Among 13 crystals of space group R3m, one with a density of 4.745 g/cm³ ± 0.100 g/cm³ is sought. Each candidate is calculated in turn, using PET-OMat-S+D3(BJ) in UPET 0.3.1.

The table lists the mean atomic mass of each candidate, known beforehand.

```
candidate   mean atomic mass (u)
ZnSiN2                     30.37
KNbS3                      45.64
Cd2TeSe                   107.85
GaBP2                      35.62
AlIn3Sb3P                  95.96
Ti2GaNi2P                  52.30
ScBiTe2S                  108.24
Bi3Sb5                    154.47
ZnGeN2                     41.51
AlIn3Sb3As                101.46
AlIn3Sb3N                  93.84
ScSbTeSe2                  90.45
YSc4Al2N7                  30.05
```

The choice relies on earlier results for crystals of space group R3m: where the mean atomic mass is higher, the density is mostly higher. Starting with ScSbTeSe2, the calculation gives 5.728 g/cm³. Too high. Next is Ti2GaNi2P, with the lower mean atomic mass of 52.30 u, giving 6.199 g/cm³. For Ti2GaNi2P the result moved the wrong way. This shows that mean atomic mass alone does not determine the outcome. The search continues. A candidate with a lower mean atomic mass should bring the value down. The next one is YSc4Al2N7, whose mean atomic mass is 30.05 u, and it gives 4.622 g/cm³. From a straight line through the last two points, the target corresponds to a mean atomic mass of about 31.79 u. ZnSiN2, at 30.37 u, comes nearest among those left and yields 4.808 g/cm³. This crystal satisfies the search for 4.745 g/cm³. Total: four runs.